Calculations with r2SCAN in the unnamed plane-wave code are used to search 10 crystals of space group Cm for one with a band gap of 3.0 eV, within 0.1 eV. Only one candidate is calculated at a time.

Earlier calculations provide the volume per atom for every candidate, as given in the following table.

```json
[
  {"candidate": "AlGa3P4", "volume per atom (Å³)": 20.3},
  {"candidate": "GaInN2", "volume per atom (Å³)": 13.4},
  {"candidate": "YAl7N8", "volume per atom (Å³)": 11.3},
  {"candidate": "MgO", "volume per atom (Å³)": 11.0},
  {"candidate": "Al3BSb4", "volume per atom (Å³)": 26.5},
  {"candidate": "Ga2O3", "volume per atom (Å³)": 10.5},
  {"candidate": "Ga3BAs4", "volume per atom (Å³)": 20.3},
  {"candidate": "MgZn7O8", "volume per atom (Å³)": 11.8},
  {"candidate": "RbMgSbO3", "volume per atom (Å³)": 22.2},
  {"candidate": "PtS2", "volume per atom (Å³)": 20.3}
]
```

Earlier results for crystals of space group Cm show that those with a larger volume per atom mostly have a smaller band gap. This is used to guide the choice of the next candidate.

The first candidate is AlGa3P4, and its band gap is found to be 1.9 eV.

A value below the target calls for a crystal with a smaller volume per atom. The choice falls on MgZn7O8 (11.8 Å³), which yields 1.5 eV.

For MgZn7O8, the value departs from the target instead of approaching it, which shows that the volume per atom is not the only factor. The search goes on. A value below the target calls for a crystal with a smaller volume per atom. The choice falls on Ga2O3 (10.5 Å³), which yields 3.0 eV.

This crystal meets the target within the tolerance, and no further candidates are examined after three runs.